### The volume per atom of ZnHgS2 (P3m1) as a function of the strain along [11-20] under uniaxial stress

The aim here is to find the strain along [11-20] under uniaxial stress at which ZnHgS2 (P3m1) has a volume per atom of 22.410 Å³, to within 0.020 Å³, using PBEsol in VASP. We can run calculations at -3, -1.5, 0, +1.5 and +3 %, and at no other settings.

At 0 %, the starting point, the result is 22.198 Å³. It is well established that stretching a crystal usually gives it more volume. With the current value too low, the sensible next choice is +3 %, and it yields 22.407 Å³. Since this lies within the tolerance, no further runs are needed.